This search asks which biaxial strain in the (001) plane gives Ir (fcc) a product of resistivity and mean free path of 3.746 ×10⁻¹⁶ Ω m², to within 0.007 ×10⁻¹⁶ Ω m². Each step is a PBEsol calculation in GPAW. Only the settings -1.5, 0, +1.5 and +3 % are available for calculation.

The first run, at 0 %, gives 3.703 ×10⁻¹⁶ Ω m².

The value falls short, but a single point gives no direction. A second run at +3 % yields 3.744 ×10⁻¹⁶ Ω m².

The value falls inside the tolerance around the target, which ends the search after two runs.